For Nb2O5 (C2/m), the question is which biaxial strain in the (100) plane gives an effective electron mass of 0.73 mₑ within 0.01 mₑ. It is answered with LDA calculations, run in SIESTA 5.4.2. The crystal structures had been relaxed with HSE06 before these calculations. Calculations can be run only at the settings -1.5, -0.75, 0, +0.75 and +1.5 %, so the answer has to be taken from among these values.

At 0 %, the first run yields 0.64 mₑ. This lies below the target. To see which way the value moves, a second run is made at -0.75 %, which gives 0.60 mₑ. The last two results, joined by a straight line, reach the target at about +1.69 %. A run at +1.5 %, the nearest setting, gives 0.73 mₑ. Since this falls within the tolerance, the search is complete after three runs.